The question for Al6GaP7 (R3m) is which strain along [1-100] under uniaxial stress gives a volume per atom of 20.267 Å³ within 0.020 Å³. Runs with MACE-MPA-0+D3(BJ) in MACE settle it. Runs are possible only at 0, +1, +2 and +3 %, so the answer is limited to these settings.

At 0 %, the first result is 20.156 Å³.

The current result is too low, and stretching a crystal usually gives it more volume. The search accordingly continues with +1 % and obtains 20.236 Å³.

The change was in the right direction but too small. The next run, at +3 %, yields 20.393 Å³.

The results at +1 % and +3 % bracket the target. A run at +2 %, between the two, yields 20.315 Å³.

The search ends without a match. Settings +1 % and +2 % are neighbours, and their results enclose 20.267 Å³, yet both fall outside the tolerance. Closest is +1 % at 20.236 Å³. Linear interpolation puts the target near +1.4 %.

Below, the runs described above are listed in the sequence in which they were made.

| strain (%) | volume per atom (Å³) |
|---|---|
| 0 | 20.156 |
| 1 | 20.236 |
| 3 | 20.393 |
| 2 | 20.315 |